# Tuning the Fermi velocity of MgBi (WC type) by biaxial strain in the (0001) plane

The question is at which biaxial strain in the (0001) plane the Fermi velocity of MgBi (WC type) reaches 10.38 ×10⁵ m/s, within 0.05 ×10⁵ m/s. We answer it with RPBE calculations in ABINIT 10.8.3. Structural relaxation was done beforehand, with PBEsol. In this protocol, the allowed settings are fixed to -2, -1, 0, +1 and +2 %. Intermediate settings cannot be run.

Run 1 is made at 0 %. Result: 10.20 ×10⁵ m/s. Too low. To learn the direction, we make a second run at -2 %, which yields 10.69 ×10⁵ m/s. A straight line through the last two runs reaches the target at about -0.7 %. The nearest available setting is -1 %, which gives 10.38 ×10⁵ m/s. The result is within the tolerance, which completes the search. In total we made three runs.

The following table summarises the runs in the sequence in which they were performed.

| strain (%) | mean Fermi velocity (×10⁵ m/s) |
|---|---|
| 0 | 10.20 |
| -2 | 10.69 |
| -1 | 10.38 |